The aim here is to find the biaxial strain in the (001) plane at which TiNiSi2 (P4/mmm) has a density of 5.22 g/cm³, within 0.01 g/cm³. The calculations use PET-OMat-S in UPET 0.3.1. Keep in mind that results exist only at -2, -1, 0, +1 and +2 %.

The first run, at 0 %, gives 5.27 g/cm³. So far the result is too high. We know that stretching a crystal usually lowers its density, so the search moves to +2 %. That run gives 5.17 g/cm³.

A straight line through the last two runs reaches the target at about +1.0 %. The nearest available setting is +1 %, which gives 5.22 g/cm³. This lands within the tolerance around the target of 5.22 g/cm³, so no further runs are needed.